I searched for the biaxial strain in the (0001) plane that gives VMoTe4 (P-6m2) a volume per atom of 24.95 Å³, accepting a deviation of 0.04 Å³. All runs used rev-vdW-DF2 with VASP. It should be said that the calculations are restricted to -1.5, -0.75, 0, +0.75 and +1.5 %.

At 0 %, the calculation gives 25.18 Å³. At this point the result is too high. It is known that stretching a crystal usually gives it more volume, so the search moves to -0.75 %. This gives 24.96 Å³. With the result inside the tolerance, the search stops at this point.